Picking one of the crystals of four elements by its maximum zone-centre phonon frequency without LO shift

Which of 13 crystals of four elements reaches a maximum zone-centre phonon frequency without LO shift of 731.99 cm⁻¹, within 20.00 cm⁻¹? We compute candidates one by one using PET-MAD-S 1.6+D3(BJ) in UPET. Below, the table gives each candidate with its bulk modulus from earlier calculations.

\begin{tabular}{lrr}
\hline
candidate & structure & bulk modulus (GPa) \\
\hline
CaMgZn4As4 & P2/m & 65.72 \\
Al2Ga2InP5 & Cm & 78.46 \\
YSc2Al2N5 & C2/m & 199.17 \\
In3SbAsP & Cm & 55.50 \\
GaBAsN & P-6m2 & 73.83 \\
Al5SbAs3P & Imm2 & 67.86 \\
SrLi2HfGe2 & P-62m & 57.47 \\
PtSnSe2S2 & Pm & 43.47 \\
NbReMoS6 & Cm & 51.61 \\
W2Mo2TeSe7 & P3m1 & 41.26 \\
In3SbAsP & Pm & 55.40 \\
Al8Te2Se3S3 & P3m1 & 33.53 \\
Sc2Al2InN5 & R-3m & 227.16 \\
\hline
\end{tabular}

The choice follows a trend from earlier results: in crystals of four elements, the bulk modulus and maximum zone-centre phonon frequency without LO shift mostly rise together, so a higher bulk modulus points to a higher maximum zone-centre phonon frequency without LO shift. First candidate: SrLi2HfGe2. Its maximum zone-centre phonon frequency without LO shift comes out at 422.54 cm⁻¹. We need a higher value and turn to Al2Ga2InP5, with a higher bulk modulus of 78.46 GPa. It returns 443.68 cm⁻¹. That is too low, so we move to a crystal with a higher bulk modulus: YSc2Al2N5, at 199.17 GPa. It gives 697.18 cm⁻¹. A straight line through the last two results puts the target at a bulk modulus of about 215.75 GPa. Of the candidates left, Sc2Al2InN5 comes nearest (227.16 GPa) and gives 736.63 cm⁻¹. The result meets the target of 731.99 cm⁻¹, so this crystal is the answer.